### Which value of the strain along [1-100] under uniaxial stress gives S (P3_221) the wanted minimum direct gap

This section finds the strain along [1-100] under uniaxial stress that gives S (P3_221) a minimum direct gap of 2.331 eV, within 0.004 eV. All runs used r2SCAN+D3(BJ) as implemented in GPAW 26.7.0. We took the structures from earlier relaxations with PBE+D3(BJ). Only -3, -1.5, 0, +1.5 and +3 % are available as settings for the runs.

A first calculation at 0 % yields 2.319 eV. The value falls short of the target. A second run at −3 % gives 2.269 eV.

The step was in the wrong direction. A run at +1.5 %, on the other side, gives 2.333 eV. The result is close enough to 2.331 eV, so no further runs were needed.

We list the runs in the table below. They appear in the order in which they were made.

| strain (%) | minimum direct gap (eV) |
|---|---|
| 0 | 2.319 |
| −3 | 2.269 |
| 1.5 | 2.333 |